# Finding a target formation energy among crystals of space group Pbca

PBE calculations in VASP 6.6.1 are used to find, among 11 crystals of space group Pbca, one with a formation energy of -0.18 eV/atom. A result within 0.02 eV/atom counts as a match. Candidates are calculated one by one. The volumes per atom of the candidates come from earlier calculations. They are as follows.

| candidate | volume per atom (Å³) |
|---|---|
| ZnSb | 25.2 |
| TiO2 | 11.0 |
| CdAs | 24.8 |
| AuSn2 | 25.5 |
| NiSnSb | 20.7 |
| WSe3 | 33.5 |
| NiSiSb | 17.2 |
| CdSb | 30.3 |
| CrGeAs | 17.6 |
| CoGeSb | 17.9 |
| CoAsP | 14.3 |

For crystals of space group Pbca, the volume per atom and the formation energy mostly rise together. Earlier results show this. The choice of the next candidate follows it.

1. Starting with CoAsP gives -0.44 eV/atom.
2. Below the target. The search turns to NiSiSb, whose volume per atom is 17.2 Å³, a larger value. Its result is -0.19 eV/atom.

That is close enough to -0.18 eV/atom. This crystal is the one looked for.